The target is a volume per atom of 26.37 Å³ for Pb2SeS (P4/mmm), within 0.07 Å³. The corresponding biaxial strain in the (001) plane is located by a sequence of PBEsol calculations in VASP. Only the settings -1.5, -0.75, 0, +0.75 and +1.5 % are accessible to the calculations.

The initial run is made at 0 % and yields 27.10 Å³.

The current value is too high. It is known that stretching a crystal usually gives it more volume. The search therefore moves to -1.5 %, which yields 26.37 Å³. With this result inside the tolerance, the search ends.